Using VASP and PBEsol, we sought the pressure at which the density of SiC (P6_3mc) comes to 3.247 g/cm³, with a tolerance of 0.004 g/cm³. The calculations are limited to 0, 2, 4 and 6 GPa.

A first calculation at 4 GPa yields 3.273 g/cm³. The value so far is too high. Since pressure raises the density, the next setting is 0 GPa, which gives 3.216 g/cm³. A straight line through the last two runs reaches the target near 2.2 GPa. The nearest available setting, 2 GPa, gives 3.245 g/cm³. The target, 3.247 g/cm³, is met within tolerance, and the search ends.

The runs described above, in sequence:

| pressure (GPa) | density (g/cm³) |
|---|---|
| 4 | 3.273 |
| 0 | 3.216 |
| 2 | 3.245 |